The question addressed here is what pressure gives TiGe2O6 (C222) a volume per atom of 16.63 Å³, allowing a deviation of 0.08 Å³. It is answered by calculations with PET-OMat-S in UPET 0.3.1. The setting may take the values 0, 2.5, 5 and 7.5 GPa and no others.

The value obtained at 2.5 GPa, the starting point, is 17.60 Å³. So far the value is too high. It is known that pressure lowers the volume per atom. The search therefore continues with 7.5 GPa, and the result is 16.58 Å³. As this lies within the tolerance around the target value, 16.63 Å³, the search stops here after two runs.